For TiCoSb (half-Heusler), we search for the biaxial strain in the (001) plane that brings the mean nearest-neighbour distance to 2.5088 Å within 0.0020 Å. Each run is a WC calculation in GPAW. We can run the calculation at -1.2, 0, +1.2 and +2.4 %, and at no other setting.

A first run at +1.2 % yields 2.5361 Å. The result so far is too high, and stretching a crystal usually moves its atoms apart. On that basis the search continues with 0 %, which returns 2.5221 Å. The last two points, joined by a straight line, suggest about -1.1 %. We take the nearest available setting, -1.2 %, which gives 2.5089 Å. This is within the tolerance, so the search ends here.